The aim is to find the strain along [001] under uniaxial stress at which NaBiO2 (C2/c) has a volume per atom of 16.032 Å³, to within 0.008 Å³. The runs use PBE in VASP 6.6.1. We can only run the calculations at -1.5, -0.75, 0, +0.75 and +1.5 %.

The search opens with a run at 0 %, which gives 16.072 Å³. The value so far is too high. Since stretching a crystal usually gives it more volume, we move to -0.75 %, which gives 16.031 Å³. The result matches the target within the tolerance, so we stop here.